This section determines the pressure that gives Sr2ZrTiO6 (P4/mmm) a volume per atom of 13.29 Å³, within 0.02 Å³, from CHGNet 0.3.0+D3(BJ) calculations in the chgnet package. The available settings are limited to 0, 1.5, 3 and 6 GPa.

Our starting point is 1.5 GPa, with a result of 13.16 Å³.

We know that pressure lowers the volume per atom. As the present value is too low, the search continues with 0 GPa and obtains 13.28 Å³.

This lies within the tolerance of the target, and the search ends here.